**Finding the pressure for a target density in Cs2SnPbBr3Cl3 (Pm)**

The goal is the pressure at which Cs2SnPbBr3Cl3 (Pm) has a density of 4.5 g/cm³, to within 0.1 g/cm³. Runs use PBE in ABINIT. Settings available for runs: 0, 1.5, 3 and 4.5 GPa. Intermediate values are not covered.

Starting at 0 GPa, the result is 4.0 g/cm³. The value so far is too low. Since pressure raises the density, the next setting is 1.5 GPa, which gives 4.3 g/cm³. The last two runs, joined by a straight line, point to about 2.5 GPa. The closest setting we can use is 3 GPa, giving 4.6 g/cm³. This matches the target of 4.5 g/cm³ within tolerance. The search stops after three runs.